**Setting the share of Si replaced by Hf to match a wanted electronic permittivity for SiO2 (rutile)**

The question here is at which share of Si replaced by Hf the electronic permittivity of SiO2 (rutile) reaches 3.994, within 0.060. We answer it with SOGGA calculations in VASP 6.6.1. The set of settings that can be run is fixed to 0, 25, 50, 75 and 100 %.

Our first setting is 0 %, which gives 3.486. With the first run at the end of the range already too low, every remaining candidate lies on one side. The workflow picks 50 % and obtains 4.384. A linear estimate from the last two runs suggests 28 %. The nearest setting on offer is 25 %, and it gives 3.983. That is close enough to 3.994, and the search ends after three runs.

The table below lists every run described above, in the order they were carried out.

| share replaced (%) | electronic relative permittivity |
|---|---|
| 0 | 3.486 |
| 50 | 4.384 |
| 25 | 3.983 |